CaF2 (Pmc2_1): matching a target mean nearest-neighbour distance by adjusting the thickness of a film with (010) faces

We want to find the thickness of a film with (010) faces that brings the mean nearest-neighbour distance of CaF2 (Pmc2_1) to 2.2465 Å, give or take 0.0020 Å, using r2SCAN in VASP 6.6.1. Runs can be done at 4.2, 8.3, 12.5 and 16.7 Å, but not at any setting in between or beyond.

Our starting point is 16.7 Å, which gives 2.2525 Å. Starting at one end of the range gave a value above what we want. From here the search can only go one way, so we try 8.3 Å. The result is 2.2322 Å. Since the results at 8.3 Å and 16.7 Å bracket the target, we try 12.5 Å, which lies between them, and get 2.2475 Å. This lies within the tolerance, and we stop here after three runs.